Which of 11 crystals of space group R-3 has a shear modulus of 20 GPa, within 2 GPa? The shear modulus is calculated for one candidate at a time, with MACE-MPA-0 in MACE 0.3.16.

The formation energy of each candidate is known from earlier calculations and is listed below.

| candidate | formation energy (eV/atom) |
|---|---|
| La4Zr2SiO12 | -3.4379 |
| Sc2SnPbO6 | -2.5076 |
| La4ZrHf2O12 | -3.6515 |
| CaSnO3 | -2.4239 |
| ZrHgB2O6 | -2.4170 |
| La2AlGaO6 | -3.1493 |
| ZrCdB2O6 | -2.6224 |
| Li2NbOsS6 | -0.5744 |
| La4ZrSi2O12 | -3.3157 |
| La2CoNiS6 | -1.1520 |
| ZrZnB2O6 | -2.6385 |

Within crystals of space group R-3, those with a higher formation energy have mostly shown a lower shear modulus in earlier results, and this guides the search. Calculating ZrHgB2O6 first gives a shear modulus of 27 GPa. Too high. A higher formation energy should help, so La2CoNiS6 (-1.1520 eV/atom) comes next and yields 21 GPa. This is the crystal that was sought, and no further candidates need to be checked.